This section determines the strain along [001] under uniaxial stress for which PbTe (rock salt) has a volume per atom of 35.231 Å³, with a tolerance of 0.020 Å³. The calculations were done with GPAW 26.7.0 at the PW91 level. Calculations are available only at the following settings: 0, +0.5, +1 and +1.5 %.

The first run, at +1 %, gives 35.389 Å³. The current result is too high. Since stretching a crystal usually gives it more volume, the next run uses +0.5 %, on the side this indicates. It gives 35.233 Å³. This is within the tolerance, and the search ends.